## Determination of the pressure at which TiPtGe (half-Heusler) attains a given elastic constant C11

The elastic constant C11 of TiPtGe (half-Heusler) is to be brought to 224.3 GPa, with a tolerance of 3.0 GPa, by varying the pressure. All values are obtained from PET-OMAD-S calculations in UPET 0.3.1. Only a limited set of settings is available for the calculations, namely 0, 3, 6 and 12 GPa.

A first run is made at 0 GPa, and a value of 205.9 GPa is obtained.

The first run is made at an extreme setting and yields a value that is too low. The remaining settings all lie on one side of it, so 3 GPa is chosen next. The result is 224.1 GPa.

This is within the tolerance, and the search is ended.